Finding the strain along [010] under uniaxial stress that gives Zr2HfWSi4 (Pm) the wanted volume per atom

At what strain along [010] under uniaxial stress does Zr2HfWSi4 (Pm) reach a volume per atom of 16.13 Å³, within 0.01 Å³? To find out, I run calculations with PET-OMAD-S in UPET. The calculations can be set up at -3, -2, -1 and 0 %, and at no other settings.

The first run, at 0 %, gives 16.20 Å³. So far the result is too high. It is known that stretching a crystal usually gives it more volume. That points to -2 % as the next setting, and it gives 16.06 Å³. From the last two runs, a linear estimate gives -1.0 %. The closest setting available is -1 %, and it gives 16.13 Å³. The target of 16.13 Å³ is now met within the tolerance, so the search ends after three runs.